Screening crystals of two elements by effective electron mass

Calculations in CP2K 2026.2 with LDA give the effective electron mass of one candidate at a time. The search covers 10 crystals of two elements. The target is 1.1 mₑ, within 0.1 mₑ. The structures were relaxed beforehand with PBE, a different method.

Earlier calculations give the band gap of each candidate. The table lists them.

| candidate | structure | band gap (eV) |
|---|---|---|
| In2O3 | Ia-3 | 0.7 |
| ZrO2 | P4_2/nmc | 3.9 |
| CdS | P6_3mc | 0.7 |
| Ga2Se3 | Cc | 0.8 |
| ZrO2 | Pbcn | 4.1 |
| ZnO | P6_3mc | 0.6 |
| ZnS | P6_3mc | 1.7 |
| Al2O3 | Ia-3 | 5.1 |
| GeO2 | Cc | 3.2 |
| MgO | P6_3mc | 3.1 |

Among crystals of two elements, a larger band gap mostly goes with a larger effective electron mass. Earlier results show this. We use it to pick the next candidate. The first candidate is CdS. Its effective electron mass comes out at 0.1 mₑ. This falls short. A larger band gap should help, so ZrO2 (Pbcn) is tried. Its band gap is 4.1 eV, its result 1.4 mₑ. A straight line through the last two results puts the target at a band gap of about 3.3 eV. Of those left, GeO2 comes nearest, at 3.2 eV. It gives 0.5 mₑ. By a straight line through the last two points, the target needs a band gap near 3.8 eV. ZrO2 (P4_2/nmc) is closest, at 3.9 eV, and gives 0.8 mₑ. Summary of the search: four runs in total, and no crystal found. Judging by the results and the guiding rule, the wanted band gap lies between 3.9 eV and 4.1 eV. No untried candidate has a value in this interval. Nearest was ZrO2 (Pbcn), with 1.4 mₑ.